My aim is a crystal among 13 crystals that contain silicon with a mean nearest-neighbour distance of 2.20 Å, give or take 0.04 Å. I run PBE calculations in VASP 6.6.1 for one candidate after another. The candidates are listed below with their known values of mean atomic mass.

| candidate | mean atomic mass (u) |
|---|---|
| TiPtSi2 (Pmc2_1) | 74.78 |
| NbMo2Si6 (C2/m) | 50.37 |
| PdWSi (I4mm) | 106.12 |
| SiO2 (P6_322) | 20.03 |
| Zr4Si3Ge (P2/m) | 65.22 |
| Ni2Pt2SiGe (P-6m2) | 101.38 |
| Pt2Ir2Si3Ge (Pm) | 116.44 |
| ZrHfSi4Sn2O16 (P-4m2) | 36.48 |
| Si9C (Cm) | 26.48 |
| Si3Ge2 (R-3m) | 45.90 |
| TiW2Si2C5 (R3m) | 53.18 |
| NbSi4Ge2C3 (P3m1) | 38.65 |
| TiNbSiGe (Pmmm) | 60.37 |

Earlier results for crystals that contain silicon show that those with a higher mean atomic mass mostly have a larger mean nearest-neighbour distance, and I used this to guide my choice.

First I calculated Zr4Si3Ge, and the mean nearest-neighbour distance is 2.73 Å.

The value is above the target. I therefore chose Si9C, with its lower mean atomic mass of 26.48 u, and got 2.19 Å.

With this result, I have found the crystal I was looking for, after two runs.